### Target minimum direct gap of In8Te6SeS (Cmm2): scan over strain along [001] under uniaxial stress

The question was at which strain along [001] under uniaxial stress the minimum direct gap of In8Te6SeS (Cmm2) would come to 1.223 eV, with a tolerance of 0.005 eV. Calculations with PBE0 in VASP 6.6.1 were used to answer it. All structures used here had first been relaxed with PBE. Runs could be carried out only at 0, +1, +2 and +3 %.

The first run, at 0 %, gave 1.123 eV. The first result, obtained at the end of the available range, was too low. Only one direction was left to search, and +2 % was tried next. It gave 1.188 eV. Drawing a straight line through the last two results gave about +3.1 % for the target. The run at +3 %, the nearest possible setting, gave 1.221 eV. That result was close enough to 1.223 eV, so the search stopped after three runs.